This record follows a search for the thickness of a film with (10-10) faces that brings the minimum direct gap of CdS (wurtzite) to 2.60 eV, within 0.05 eV. All runs used GLLB-SC in GPAW. Before these calculations, all structures had been relaxed with PBE. Calculations are available only at the following settings: 3.6, 7.3, 10.9 and 14.6 Å.

The search begins with a run at 3.6 Å. The result is 3.57 eV.

The first run was made at an extreme setting, and the result was above the target. Only one side of the range is left to try. With 7.3 Å the value is 3.02 eV.

The last step went the right way but not far enough, so the next run is at 10.9 Å, further on. It gives 2.78 eV.

Right direction, not far enough. The next run is at 14.6 Å, which gives 2.63 eV.

This is within the tolerance, so the search stops here.